Setting the mean nearest-neighbour distance of Si6GeC (Cm) by varying the biaxial strain in the (100) plane

Which biaxial strain in the (100) plane gives Si6GeC (Cm) a mean nearest-neighbour distance of 2.133 Å, allowing 0.002 Å? The answer comes from calculations with PBEsol, run in GPAW. Runs can only be done at -3.6, -2.4, -1.2 and 0 %. Nothing in between is available.

The search begins at 0 %, with a result of 2.145 Å. We know that stretching a crystal usually moves its atoms apart. With the value so far too high, the next setting to try is -2.4 %. It gives 2.122 Å. A straight line through the two latest runs crosses the target at about -1.3 %. The run at -1.2 %, nearest to this, gives 2.134 Å. The target of 2.133 Å is met within the tolerance, and the search finishes after three runs.